Biaxial strain in the (001) plane needed for a chosen in-plane stress in InBi3Se3S3 (R3m)

This search uses PBE+D3(BJ) in VASP to find out at which biaxial strain in the (001) plane the in-plane stress of InBi3Se3S3 (R3m) comes to -1.0 GPa, within 0.2 GPa. Runs can be done only at -2, -1, +1 and +2 %, and at no other settings.

The search opens with a run at +1 %. The result is 0.9 GPa.

The value so far is too high. Since more stretching needs more tensile stress, the next run uses -1 %, which gives -1.0 GPa.

This result is within tolerance, and the search is done.